At which pressure does the minimum direct gap of HfS2 (rutile) come to 0.14 eV, within 0.01 eV? To answer this, PBEsol calculations are run in the unnamed plane-wave code at several settings. Runs are available only at the following settings: -2, -1, 0, 0.3, 0.7, 1.5, 3, 5 and 7.5 GPa.

A first run is made at 0 GPa. It gives 0.28 eV. The result lies above the target. With only one run, the direction is not yet known, so the next run is placed at 0.3 GPa. It gives 0.27 eV. A straight line through the last two runs reaches the target at about 4.20 GPa. The nearest available setting is 5 GPa, which gives 0.14 eV. The search is complete after three runs, because this value is within the tolerance.

The table below lists every run described above, in the order in which it was made.

| pressure (GPa) | minimum direct gap (eV) |
|---|---|
| 0 | 0.28 |
| 0.3 | 0.27 |
| 5 | 0.14 |